Which biaxial strain in the (001) plane gives GaInP2 (P-4m2) a band gap of 0.831 eV, within 0.008 eV? This is found by calculation, with PBE in VASP 6.6.1. The choice is restricted to -2, -1, 0, +1 and +2 %.

The search begins at -1 %, which gives 0.796 eV.

This falls short, but a single run gives no direction. A second run, at -2 %, gives 0.830 eV. This is close enough, and the search ends.